Screening silver-doped crystals by change in volume per atom

Using PBEsol in VASP 6.6.1, we calculate the change in volume per atom of 11 silver-doped crystals one at a time until one lies within 0.1 % of 2.2 %.

For each candidate the distance to the site's neighbours is already known from previous calculations, as shown below.

| candidate | crystal structure | defect | mean distance to neighbours (Å) |
|---|---|---|---|
| Cu2HgGeS4 | I-42m | Ag-doped, cell of 32 atoms | 2.460 |
| BaNiO3 | P6_3mc | Ag-doped, cell of 30 atoms | 2.077 |
| Au2PdSn3 | R-3c | Ag-doped, cell of 24 atoms | 2.850 |
| ZnBe3Te4 | R3m | Ag-doped, cell of 32 atoms | 2.662 |
| Zn6TeSeS4 | R3 | Ag-doped, cell of 24 atoms | 2.532 |
| Cu2ZnSnSe4 | I-42m | Ag-doped, cell of 32 atoms | 2.563 |
| MgZn2Te3 | P3m1 | Ag-doped, cell of 24 atoms | 2.717 |
| Sn2PbS3 | P-3m1 | Ag-doped, cell of 24 atoms | 2.803 |
| Li3Pb | Fm-3m | Ag-doped, cell of 32 atoms | 2.833 |
| CuAuSb2 | P-3m1 | Ag-doped, cell of 36 atoms | 2.811 |
| LiRh2As | Heusler | Ag-doped, cell of 32 atoms | 2.576 |

Earlier results for silver-doped crystals show that those with a larger distance to the site's neighbours mostly have a smaller change in volume per atom. This guides the choice of the next candidate.

For Ag-doped Cu2ZnSnSe4, the first candidate, the calculation gives 1.6 %.

The result falls short of the target. We pick a crystal with a smaller distance to the site's neighbours, Ag-doped Cu2HgGeS4 at 2.460 Å, and obtain 1.7 %.

This is too low, so the next candidate has a smaller distance to the site's neighbours: Ag-doped BaNiO3, with 2.077 Å. It gives 2.8 %.

This search ends after three runs with no match for the target of 2.2 %. By the search rule, the distance to the site's neighbours of the wanted crystal should lie between 2.077 Å and 2.460 Å. No candidate left on the list has a distance to the site's neighbours there. The best result so far was that of Ag-doped Cu2HgGeS4, at 1.7 %.